## How I picked one of the crystals that contain magnesium for its minimum direct gap

The question is which of 9 crystals that contain magnesium has a minimum direct gap of 2.425 eV, within 0.100 eV. I calculated the minimum direct gap one candidate at a time with PBE in FLEUR MaX-R8.1. Before these calculations, the geometries had already been relaxed with PBE+D3(BJ). These are the candidates and their mean atomic mass, which I already had.

\begin{tabular}{lr}
\hline
candidate & mean atomic mass (u) \\
\hline
MgSn3O4 (Amm2) & 55.6 \\
MgCl2 (CdI2 type) & 31.7 \\
MgZnCl4 (P2/m) & 38.6 \\
CaMgCd2Cl8 (P2/m) & 47.7 \\
MgCl2 (R-3m) & 31.7 \\
MgZnI4 (P2/m) & 99.5 \\
MgI2 (CdI2 type) & 92.7 \\
MgSnO2 (P4mm) & 43.8 \\
MgZnBr4 (P2/m) & 68.2 \\
\hline
\end{tabular}

In earlier results for crystals that contain magnesium, the ones with a higher mean atomic mass mostly had a smaller minimum direct gap, which is what I used here.

For MgCl2 (R-3m), my first candidate, the minimum direct gap is 5.588 eV.

This is too high, so a crystal with a higher mean atomic mass is next: MgI2, with 92.7 u. It gives 3.770 eV.

Since the value is too high, the next choice is MgZnI4, whose mean atomic mass is higher at 99.5 u. The result is 2.386 eV.

MgZnI4 comes out at 2.386 eV, on target. In total I needed three runs.